Aim: a crystal among 11 crystals that contain tellurium with a minimum direct gap of 2.145 eV, within 0.100 eV. Method: HSE06@PBE in GPAW, one candidate at a time. Before these calculations, I had relaxed the crystal structures with LDA.

The mean atomic mass is already known for each candidate:

```
candidate          mean atomic mass (u)
AlAgTe2 (I-42d)                    97.5
MgTe (P6_3/mmc)                    76.0
Zn5CdTe6 (C222)                   100.4
Zn5HgTe6 (P3m1)                   107.8
Cs2TeCl6 (Fm-3m)                   67.3
Zn3BeCd4Te8 (Pm)                  104.7
Na2Zn3Te4 (P-43m)                  83.6
Li2TeO3 (Cc)                       31.6
Sr3Te2O9 (R-3c)                    47.3
WTeO6 (P4mm)                       50.9
ZnTe (wurtzite)                    96.5
```

Among crystals that contain tellurium, a higher mean atomic mass has mostly gone with a smaller minimum direct gap in earlier results. I let this guide my choice. My first calculation is for ZnTe. It gives 2.423 eV. With the result above the target, I go to a higher mean atomic mass and calculate Zn3BeCd4Te8 (104.7 u). It gives 1.973 eV. The linear estimate points to a mean atomic mass of about 101.6 u. I take Zn5CdTe6, whose mean atomic mass of 100.4 u is nearest among the remaining ones, and get 1.387 eV. With Zn5CdTe6, the value moved away from the target. This shows that the mean atomic mass is not the only thing that counts. I continue. Since the result falls short of the target, I choose AlAgTe2, with a lower mean atomic mass of 97.5 u. It yields 2.148 eV. This crystal is the one I was looking for, so the search ends here.